We determine the strain along [001] under uniaxial stress at which the mean nearest-neighbour distance of RuSnPb2O6 (I4/m) reaches 2.1072 Å within 0.0005 Å, using PBEsol calculations in VASP. Calculations are available only at the following settings: -1.6, -0.8, 0, +0.8 and +1.6 %.

At 0 %, the initial calculation yields 2.1140 Å. It is known that stretching a crystal usually moves its atoms apart. As the value so far is too high, the search moves to −0.8 %, which gives 2.1114 Å. A straight line through the last two runs reaches the target at about −2.09 %. The nearest available setting, −1.6 %, gives 2.1073 Å. The target of 2.1072 Å is thus reached within tolerance after three runs.